### Finding the pressure that gives SiC (P6_3mc) the wanted mean nearest-neighbour distance

At which pressure does the mean nearest-neighbour distance of SiC (P6_3mc) come to 1.8581 Å, within 0.0010 Å? We answer this with PET-MAD-S 1.6 calculations in UPET. Calculations are only available at the following settings: 0, 2.5, 5, 7.5 and 10 GPa.

The first run, at 0 GPa, gives 1.8860 Å. The value so far is too high. Since pressure usually brings the atoms closer together, the next setting to try is 2.5 GPa, which gave 1.8785 Å. From a straight line through the two latest points, the target should lie near 9.3 GPa. At 10 GPa, the nearest available setting, we get 1.8582 Å. This is close enough to the target of 1.8581 Å, and the search ends after three runs.